We determine at what biaxial strain in the (11-20) plane the band gap of ZnGeO3 (R-3) comes to 2.38 eV within a tolerance of 0.01 eV. The calculations are carried out with PBEsol in VASP 6.6.1. Only the settings -2.25, -1.5, -0.75 and 0 % are admissible in the runs, which means that the search proceeds over these values alone.

A first calculation at 0 % gives a value of 2.33 eV.

With the first run placed at the outermost setting and its result below the target, every remaining candidate lies on one side. The next step is -1.5 %, and it gives 2.42 eV.

A straight line through the last two runs reaches the target at about -0.83 %. The nearest available setting is -0.75 %, and there the calculation gives 2.38 eV.

That is close enough to the target, so the search stops at this point, having taken three runs.